This brief records a search for the share of La replaced by Y that brings the lattice parameter b of LaSe (rock salt) to 4.120 Å, to within 0.010 Å, using PET-OMAD-S as implemented in UPET 0.3.1. Only the settings 0, 33.3, 66.7 and 100 % are accessible to the calculations.

A first calculation is made at 0 %, with the result 4.269 Å. An extreme setting was used for the first run, and the resulting value exceeded the target. The remaining settings all lie on one side of it. Of these, 33.3 % came next and gave 4.114 Å. This meets the target within the tolerance. The search concludes after two runs.